Problem: at which biaxial strain in the (001) plane does the mean nearest-neighbour distance of Ba2TiSnO6 (P4/mmm) reach 2.1757 Å, within 0.0005 Å? Calculations with CHGNet 0.3.0+D3(BJ) in the chgnet package answer this. Runs can be done only at -0.5, 0, +0.5 and +1 %.

At 0 %, the first run gives 2.1793 Å. The value so far is too high. Since stretching a crystal usually moves its atoms apart, the next setting is -0.5 %, which gives 2.1758 Å. The search therefore ends here, after two runs, with a result close enough to 2.1757 Å.